ScN (rock salt): biaxial strain in the (001) plane needed for a given maximum zone-centre phonon frequency without LO shift

At which biaxial strain in the (001) plane does the maximum zone-centre phonon frequency without LO shift of ScN (rock salt) reach 321 cm⁻¹, within 2 cm⁻¹? WC calculations in SIESTA answer this. The answer is limited to the computed settings, which are 0, +0.75, +1.5 and +2.25 %.

Starting at 0 %, the run gives 312 cm⁻¹. Because the first run, at the end of the range, gave too low a value, all remaining candidates lie on one side. The next is +0.75 %, with a result of 321 cm⁻¹. This satisfies the tolerance. No more settings are tried.